We have 11 crystals that contain tungsten and want one with a mean nearest-neighbour distance of 2.1552 Å, give or take 0.0200 Å. The mean nearest-neighbour distance is obtained from optB86b-vdW calculations in VASP 6.6.1, for one candidate after another.

We already have the mean atomic mass for all candidates. These values are listed here.

```
candidate   structure  mean atomic mass (u)
WSe2         P6_3/mmc                113.93
WS2               R3m                 82.65
WTeSe          P6_3mc                130.14
TiCu2W           Pmm2                 89.70
Ta2W3C5         P-6m2                 97.35
WMoSe4          P-3m1                 99.28
RbWN2F         P4/mmm                 63.26
Hf3Al2W3C4       P3m1                 99.08
TaWMoP3          P3m1                 92.28
WO3         ReO3 type                 57.96
W5Mo3          P4/mmm                150.88
```

In earlier results for crystals that contain tungsten, candidates with a higher mean atomic mass have mostly had a larger mean nearest-neighbour distance, which points the search in a useful direction.

For the first candidate, TiCu2W, the calculation gives 2.6476 Å. To bring the value down, we pick WO3, whose mean atomic mass of 57.96 u is lower. This yields 1.9115 Å. A straight line through the last two results puts the target at a mean atomic mass of about 68.47 u. Of the candidates left, RbWN2F comes nearest (63.26 u), and it gives 2.1898 Å. There is no match, then. According to both the search rule and the results in hand, the crystal we want ought to have a mean atomic mass somewhere between 57.96 u and 63.26 u. None of the untried candidates lies between those values. Of everything computed, RbWN2F came closest, at 2.1898 Å.